We want to find which of 9 crystals that contain fluorine has a minimum direct gap of 6.6 eV, within 0.1 eV. We calculate the minimum direct gap for one candidate at a time with PBE+D4 in CP2K 2026.2.

Earlier calculations give the volume per atom of each candidate, as listed below.

```
candidate           volume per atom (Å³)
CaF2 (rutile)                     16.473
Rb2NaBiF6 (P4/mmm)                20.156
RbF (rock salt)                   23.438
MgF2 (rutile)                     11.487
K4LiGaF8 (C2/m)                   15.604
BaCdCl2F2 (R-3m)                  24.994
SrZnPF (P4/nmm)                   18.161
KNaF2 (R-3m)                      16.120
RbNaF2 (R-3m)                     17.889
```

Among crystals that contain fluorine, a larger volume per atom mostly goes with a smaller minimum direct gap, according to earlier results. This guides which candidate I pick next.

We start with Rb2NaBiF6, whose minimum direct gap comes out at 3.3 eV. The value falls short of the target. We therefore try MgF2, which has a smaller volume per atom of 11.487 Å³, and obtain 6.6 eV. The search stops here, after two runs, because this crystal meets the target closely enough.